The question here is at which pressure the minimum direct gap of Mg4As2O9 (P-3) reaches 2.16 eV, within 0.02 eV. We answer it with r2SCAN calculations in the unnamed plane-wave code. The crystal structures had been relaxed with PBE before these calculations. The choice is limited to 0, 2, 4, 6 and 8 GPa. Runs at other settings are not possible.

A first run at 0 GPa yields 1.91 eV. Because the first run already sat at the end of the range and came out too low, every remaining setting lies on one side of it. We therefore continued with 2 GPa and obtained 2.00 eV. Following a straight line through the last two runs leads to roughly 5.6 GPa. The closest available setting, 6 GPa, yields 2.17 eV. This meets the target of 2.16 eV within the tolerance, so no further runs are needed.